Using PBEsol in the unnamed plane-wave code, candidates from 17 crystals of space group Imm2 are calculated in turn to find a mean nearest-neighbour distance of 2.071 Å, within 0.020 Å.

The mean atomic mass is already known for every candidate and is listed below.

```
candidate	mean atomic mass (u)
Cu2GeTe3	97.1
BeCd2Te3	102.8
GaIn4Bi2P3	104.0
AlBi3O6	75.0
Al5As4P	46.6
Zn2CdO3	48.5
ZrSi2SnC2	48.4
IrRu3	123.9
Ta2NbWO8	63.9
KYNiO3	39.1
Zn2CdS3	56.6
Al2InAsP2	50.9
K2TaNbO6	44.8
NaLi2C3	12.2
Hf2Ti2NbN5	61.6
Zn2CdSe3	80.0
EuAlGa2Pt	102.7
```

The choice follows earlier results for crystals of space group Imm2: those with a higher mean atomic mass mostly have a larger mean nearest-neighbour distance as well.

The search begins with Ta2NbWO8, whose mean nearest-neighbour distance is 1.993 Å. Since the value is too low, AlBi3O6 is tried next for its higher mean atomic mass of 75.0 u. It gives 2.065 Å. This is the crystal sought, and the search ends.